A search of crystals of space group P1 that contain nitrogen for a specified effective electron mass

The task was to identify which of 9 crystals of space group P1 that contain nitrogen has an effective electron mass of 0.224 mₑ within 0.006 mₑ. The effective electron mass was computed successively for individual candidates with GLLB-SC in GPAW. Prior to these calculations, the geometries were relaxed with PBE.

Earlier calculations provide the band gap for all candidates, as summarised below.

```
candidate      band gap (eV)
MgZnSiGeN4               4.5
SiGe4SnN8                2.6
MgZn3Si4N8               5.1
HfSiGe2N4O2              4.9
HfZn4Si2GeN8             3.9
MgZn3Si2Ge2N8            4.4
Mg3ZnSi4N8               5.7
MgZnGeSnN4               2.4
Mg3ZnSi2Ge2N8            4.8
```

For crystals of space group P1 that contain nitrogen, earlier results indicate that the effective electron mass is mostly larger where the band gap is larger. The search made use of this relation.

The calculation for MgZnSiGeN4, taken first, gives 0.285 mₑ. Since the result is too high, HfZn4Si2GeN8, whose band gap is smaller at 3.9 eV, was calculated next, giving 0.307 mₑ. The value for HfZn4Si2GeN8 departs further from the target, against the expected trend, so the band gap evidently does not determine the outcome alone. To lower the result, we selected a crystal with a smaller band gap: SiGe4SnN8, at 2.6 eV. Its calculation yields 0.223 mₑ. With the tolerance met, this crystal is identified as the one sought.